Among 9 crystals that contain tellurium, which reaches an effective hole mass of 0.555 mₑ to within 0.010 mₑ? Calculations with VASP at the LAK level, one crystal at a time, decide it. Relaxation of the structures was done earlier with PBEsol. Each candidate's minimum direct gap, from earlier calculations:

| candidate | structure | minimum direct gap (eV) |
|---|---|---|
| Cd5HgTeSe5 | P3m1 | 0.31 |
| MgZn3TeS3 | P3m1 | 1.13 |
| Zn5TeS4 | I-4m2 | 2.10 |
| MgZn2Te3 | Imm2 | 2.44 |
| Ca5Te4O | I4/mmm | 1.60 |
| Cd5HgTe6 | P3m1 | 0.85 |
| BiSbTe2Se | Cm | 0.38 |
| NaLiTe | Pnma | 3.50 |
| Mg3CdTe4 | Cm | 2.61 |

Earlier results for crystals that contain tellurium show that those with a larger minimum direct gap mostly have a larger effective hole mass, which guides the choice.

The first candidate is Zn5TeS4, with an effective hole mass of 0.474 mₑ. Below the target, hence Mg3CdTe4 next, whose minimum direct gap of 2.61 eV is larger. Result: 0.436 mₑ. The result for Mg3CdTe4 went against the expected trend, so factors besides the minimum direct gap matter. The search goes on. Since the value is too low, we pick NaLiTe with its larger minimum direct gap (3.50 eV) and obtain 0.555 mₑ. The result is within tolerance, so this is the crystal sought, and the search ends after three runs.